The study seeks the pressure at which Zr2Co2SbP (R3m) has a lattice parameter a of 4.157 Å, within 0.002 Å. We run PBE in VASP to find it. Runs are available at 0, 1.5, 3 and 4.5 GPa and at no other setting.

At 0 GPa, the first calculation yields 4.170 Å. The value so far is too high. Since pressure usually shortens the lattice parameters, the search moves to 3 GPa, which gives 4.143 Å. Drawing a straight line through the last two results places the target near 1.4 GPa. We take 1.5 GPa, the nearest setting we can use, and obtain 4.156 Å. With this the search reaches 4.157 Å within the tolerance and stops.

The next table gives each run from the description above in its original order.

```
pressure (GPa)  a (Å)
0               4.170
3               4.143
1.5             4.156
```